Choice of pressure to reach a specified minimum direct gap for SrCdF4 (R-3m)

For SrCdF4 (R-3m), the pressure is sought at which the minimum direct gap equals 4.48 eV within 0.02 eV. The search uses PBE as implemented in SIESTA 5.4.2. The available runs are restricted to 0, 4, 8 and 12 GPa.

Run one is made at 8 GPa and gives 4.79 eV.

That is too high, but which way to go is not yet known from one run. A trial at 12 GPa gives 4.90 eV.

On a linear estimate from the two most recent runs, the target lies near −3.3 GPa. A run at 0 GPa, the nearest available setting, gives 4.47 eV.

The target is reached to within tolerance, and the search ends.